Matching a chosen volume per atom within crystals that contain silicon

The search covers 12 crystals that contain silicon, looking for a volume per atom of 20.127 Å³ give or take 0.400 Å³. Each candidate is calculated in turn, with SCAN in VASP 6.6.1.

The mean atomic mass of each candidate is already known and is listed below.

```
candidate   structure  mean atomic mass (u)
YAl2Si2         P-3m1                    40
Si5Sn2C         P-42m                    49
Si3Ge2C          P3m1                    40
TiSi             Pnma                    38
SiO2             Pa-3                    20
NiRuSi4          R-3m                    45
MgSiN2            R3m                    20
Si2Ge3Pb2C       Pmm2                    88
Si2Ge        I4_1/amd                    43
Si5C            I-4m2                    25
Si3N4          P6_3/m                    20
Ta2SiC           Pmm2                   100
```

In earlier results for crystals that contain silicon, the volume per atom was mostly larger where the mean atomic mass was higher. This rule, limited to crystals that contain silicon, informs the selection.

Si3Ge2C is calculated first and gives 17.513 Å³.

That is too low, so next comes a crystal with a higher mean atomic mass: Si5Sn2C, at 49 u. It gives 20.090 Å³.

This crystal is the one sought. The search is complete after two runs.